### Lattice parameter b of TiWGe2 (Pmm2) as a function of share of Ge replaced by Ga

The question is what share of Ge replaced by Ga brings the lattice parameter b of TiWGe2 (Pmm2) to 4.1179 Å, give or take 0.0050 Å. It is settled by PBEsol calculations in GPAW. The available settings are 0, 6.25, 12.5 and 25 %, and no others.

A first run is made at 0 %. It gives 4.0802 Å. Since the first run sat at the edge of the available settings and its value was too low, the remaining settings all lie on one side. Of these, 12.5 % is tried next and gives 4.1182 Å. This is close enough, and the search ends. Between the runs, an interpolation puts exactly 4.1179 Å at about 12.40 %.